The aim is to identify which of 13 crystals that contain arsenic has a volume per atom of 22.10 Å³, to within 0.40 Å³. The volume per atom is calculated with vdW-DF-cx in SIESTA, one candidate at a time. For all candidates, the mean atomic mass is known in advance and is given below.

```
candidate,structure,mean atomic mass (u)
GaIn2Sb2As,C2,103
Al3SbAs2,P3m1,59
In4As3P,P-43m,89
Al3AsPN,P3m1,33
In5AsN4,R3m,71
Ga2CdSiAs4,I-42m,72
AlIn2As3,P-3m1,80
ScPdAs,half-Heusler,75
NaLi2As,Heusler,28
Sc2AlAs3,P-6m2,57
Ga4AsN3,P-43m,49
As2Te3,C2/m,107
In6AsP5,R3,77
```

The choice of candidates draws on earlier results for crystals that contain arsenic, which indicate that a higher mean atomic mass mostly goes together with a larger volume per atom.

1. The calculation for GaIn2Sb2As, taken first, gives 25.35 Å³.
2. To lower the result, a candidate with a lower mean atomic mass is selected, namely In4As3P (89 u). It yields 28.33 Å³.
3. This departs from the rule of thumb: the result for In4As3P lies further from the target, so factors other than the mean atomic mass must also play a part. To lower the result, a candidate with a lower mean atomic mass is selected, namely Sc2AlAs3 (57 u). It yields 20.18 Å³.
4. The result is below the target, which points to a crystal with a higher mean atomic mass. For In5AsN4, with a mean atomic mass of 71 u, the value obtained is 18.16 Å³.
5. Against the expected tendency, In5AsN4 takes the value further from the target. Evidently, the mean atomic mass does not determine the outcome on its own. To raise the result, a candidate with a higher mean atomic mass is selected, namely AlIn2As3 (80 u). It yields 22.01 Å³.

The deviation from the target lies within the tolerance. This crystal is accordingly the one sought, found after five runs.